# Picking a crystal by its effective hole mass from crystals that contain silicon

Task: among 13 crystals that contain silicon, find one with an effective hole mass of 1.2 mₑ ± 0.1 mₑ. Each candidate is calculated separately with r2SCAN in VASP 6.6.1.

Previous calculations provide the minimum direct gap for each candidate, shown in the table.

```
candidate,minimum direct gap (eV)
SrSiAs2 (I-42d),1.4
CdCu2SiTe4 (Ama2),0.5
Al2SiO5 (Pnma),6.1
SiO2 (rutile),6.5
Hf2SiGeO8 (C2/m),2.3
ScTaSiGeO8 (I-4m2),4.6
SiGe3O8 (Cmmm),3.1
Si5SnC6 (P31m),2.8
MgZnSi2As4 (I-4),1.5
Si3Ge2 (R3m),1.2
HfSiGe2O8 (Pm),2.5
Mg3ZnSi2Ge2N8 (P1),3.9
HfSi3S8 (C2/m),0.8
```

Earlier results for crystals that contain silicon show that those with a larger minimum direct gap mostly have a larger effective hole mass. This guides the choice of candidates. The calculation for SrSiAs2, the first candidate, yields 0.3 mₑ. Below the target. Next is SiGe3O8, whose minimum direct gap is larger at 3.1 eV, with a result of 1.3 mₑ. This crystal is the one sought, and the search ends here.